# Pressure required for a specified lattice parameter c in CrReO6 (P4/mmm)

Objective: find the pressure at which the lattice parameter c of CrReO6 (P4/mmm) reaches 7.3405 Å, within 0.0060 Å. Method: PBE calculations in the unnamed code. Runs are available only at the following settings: 0, 2.5, 5 and 10 GPa.

A first calculation at 0 GPa returns 7.4041 Å. Pressure usually shortens the lattice parameters. With the value too high, this points to 2.5 GPa as the next setting. Result: 7.3723 Å. The last two runs, joined by a straight line, give an estimate of about 5.0 GPa. The next run is at 5 GPa, the nearest setting available, and gives 7.3426 Å. The target of 7.3405 Å is met within tolerance, and the search stops here.